Which shear strain between [001] and [010] gives Ga2AsCl (Pmn2_1) the wanted mean nearest-neighbour distance

Search for Ga2AsCl (Pmn2_1): at what shear strain between [001] and [010] is the mean nearest-neighbour distance equal to 2.3892 Å, within 0.0010 Å? Each run is an LDA calculation in CP2K. Runs are available only at 0, +1.12, +2.25 and +3.38 %.

Run 1 at 0 % gives 2.3723 Å. The first run used the setting at the end of the range, and its value was too low. Only settings on one side remain. The next run uses +1.12 % and gives 2.3736 Å. That step was too small. The next run goes further, to +2.25 %. It gives 2.3896 Å. This is within the tolerance. The search ends. For exactly 2.3892 Å, interpolation between runs gives about +2.22 %.